At which pressure does the lattice parameter a of Re3B (Cmcm) come to 2.8742 Å, to within 0.0020 Å? Calculations with PET-OMAD-S in UPET are used to answer this. Calculations are available only at the following settings: 0, 4, 8 and 12 GPa.

The first run, at 8 GPa, gives 2.8627 Å. So far the result is too low. It is known that pressure usually shortens the lattice parameters. The search therefore moves to 4 GPa, which yields 2.8730 Å. With this result inside the tolerance, the search is complete after two runs.